Here is how I searched 13 crystals that contain sulfur for a band gap of 0.9 eV, within 0.1 eV. The runs used PBEsol in VASP, one candidate at a time.

Earlier calculations give the formation energy for each candidate:

| candidate | structure | formation energy (eV/atom) |
|---|---|---|
| Al3GaTeSeS2 | P1 | -0.556 |
| Mg4Cd4Te3SeS4 | Imm2 | -0.806 |
| BaCaS2 | R-3m | -2.105 |
| Mg5PbS6 | P3m1 | -1.207 |
| BePbS2 | R-3m | -0.433 |
| BiSbS4 | P-6m2 | 0.062 |
| Mg3CdS4 | P3m1 | -1.216 |
| Mg3Zn5S8 | Pm | -1.029 |
| Cd4TeSeS2 | P1 | -0.522 |
| SnPb2Se2S | Immm | -0.502 |
| MgPbSeS | P4/mmm | -0.820 |
| In2Cu2TeSeS2 | P1 | -0.369 |
| Mg2Cd2SeS3 | Amm2 | -0.978 |

For crystals that contain sulfur, earlier results show a clear trend. A higher formation energy usually means a smaller band gap. So I picked candidates with that in mind.

The first candidate was SnPb2Se2S. Its band gap came out at 0.0 eV.

That is too low, so I picked a crystal with a lower formation energy: Mg3Zn5S8, at -1.029 eV/atom. It gave 2.5 eV.

From the last two results, a linear estimate suggests a formation energy of about -0.692 eV/atom. So I ran Mg4Cd4Te3SeS4, whose formation energy of -0.806 eV/atom is closest. That gave 0.9 eV.

That matches 0.9 eV within the tolerance. This is the one. It took three runs.